Among 14 crystals of space group Immm that contain sulfur, we looked for one with a lattice parameter a of 3.88 Å, within 0.02 Å. The lattice parameter a was calculated with PET-MAD-S 1.6 in UPET, candidate by candidate.

The table below lists the known mean atomic mass of each candidate.

| candidate | mean atomic mass (u) |
|---|---|
| Pb5Se4S | 138.4 |
| Y3SeS2 | 68.3 |
| Ge5Se4S | 71.1 |
| Hg2SnS3 | 102.7 |
| Pb3Se2S | 135.3 |
| Cd5SeS4 | 76.9 |
| Pb3SeS2 | 127.4 |
| Ba2SrS3 | 76.4 |
| Ge5SeS4 | 57.0 |
| Pb7Se5S2 | 136.4 |
| Sn3Se2S | 91.0 |
| Ge2SnS3 | 60.0 |
| Sn5Se4S | 94.1 |
| Hg5SeS4 | 121.0 |

For crystals of space group Immm that contain sulfur, earlier data linked mean atomic mass and lattice parameter a. A higher mean atomic mass mostly came with a larger lattice parameter a. That guided which candidate we tried. The first candidate was Hg5SeS4. Its lattice parameter a came out as 3.93 Å. The result was above the target. We chose Hg2SnS3, whose mean atomic mass was lower at 102.7 u. It gave 4.00 Å. Hg2SnS3 moved the result away from the target, contrary to the rule. Other things besides mean atomic mass mattered. The search went on. Since the result lies above the target, I choose a candidate with a lower mean atomic mass. It is Sn3Se2S (91.0 u), and the result is 4.21 Å. Sn3Se2S did not follow the rule. Its result moved away from the target. Mean atomic mass alone did not decide the outcome. We continued. As the result lay above the target, Ge5SeS4 was taken next for its lower mean atomic mass of 57.0 u, and it gave 3.86 Å. This was the crystal we were looking for. The search stopped.